**Strain along [111] under uniaxial stress as a control on the density of Si3SnC4 (P-43m)**

The aim here is to find the strain along [111] under uniaxial stress at which Si3SnC4 (P-43m) attains a density of 4.444 g/cm³, to within 0.005 g/cm³. The density is computed with PBEsol in CP2K. No settings other than -1.6, -0.8, 0, +0.8 and +1.6 % were considered in the runs.

The search opens with a run at 0 %, which gives 4.431 g/cm³. The current value is too low, and the physics offers a clear guide here: stretching a crystal usually lowers its density. Following this, the search turns to -0.8 %, where the value is 4.458 g/cm³. No available setting meets the target of 4.444 g/cm³ within the tolerance. The results for the neighbouring settings -0.8 % and 0 % bracket it, but both miss. Of the two, 0 % comes closest, giving 4.431 g/cm³, and linear interpolation places the target at roughly -0.39 %.